I ask at which biaxial strain in the (001) plane the in-plane stress of LaSc (P4/mmm) reaches -0.9 GPa, within 0.1 GPa, and answer this with LDA calculations in VASP 6.6.1. For this question I was limited to -2, -1, +1 and +2 %.

I begin at -1 %, where I find -0.5 GPa.

At this point my result was too high. It is known that more stretching needs more tensile stress, so the next setting I chose was -2 %, and it yielded -0.9 GPa.

This matches the target of -0.9 GPa within the tolerance, so I stopped the search after two runs.